**Search of films that contain oxygen for a set value of electron affinity**

Among 8 films that contain oxygen, one with an electron affinity of 5.522 eV is wanted, to within 0.070 eV. The electron affinity is obtained for each candidate in turn with TM, using VASP. The structures used had previously been relaxed with HSE06. Values of the band gap for all candidates, obtained in earlier calculations, are collected in the table below.

\begin{tabular}{lrrr}
\hline
candidate & crystal structure & film & band gap (eV) \\
\hline
ZnSiO3(11-20) & R-3 & 9.5 Å & 3.0 \\
ScZrTaO6(100) & P4\_2nm & 7.2 Å & 3.5 \\
GaBiTeO6(11-20) & P312 & 7.8 Å & 2.3 \\
NbGaO4(001) & P2/c & 9.9 Å & 2.8 \\
Ga2O3(010) & Pbcn & 10.0 Å & 1.2 \\
CaSnO3(10-11) & R-3 & 9.1 Å & 2.2 \\
SrTa2O6(11-20) & P-31m & 10.6 Å & 4.2 \\
HfO2(110) & P2\_1/c & 3.6 Å & 3.9 \\
\hline
\end{tabular}

In earlier results for films that contain oxygen, a smaller electron affinity was mostly found where the band gap was larger. This relation, limited to films that contain oxygen, is used to select candidates.

The first calculation, for CaSnO3(10-11), yields 2.850 eV.

This is too low, so the next candidate has a smaller band gap: Ga2O3(010), with 1.2 eV. It gives 5.500 eV.

Being within the tolerance, this crystal satisfies the search, and no further candidates are examined.